Biaxial strain in the (001) plane and the mean nearest-neighbour distance of Ga2InAs3 (I-4m2)

Calculations with PBEsol in VASP 6.6.1 show at which biaxial strain in the (001) plane the mean nearest-neighbour distance of Ga2InAs3 (I-4m2) comes to 2.5030 Å, within 0.0020 Å. The calculations can be done at -1.2, 0, +1.2 and +2.4 % only.

A first run at 0 % gives 2.4913 Å. The current result is too low. Because stretching a crystal usually moves its atoms apart, the search turned to +2.4 %, which gave 2.5135 Å. Drawing a straight line through the last two results gives about +1.3 %. The run at +1.2 %, the nearest setting, yields 2.5026 Å. This is within the tolerance, and the search ends.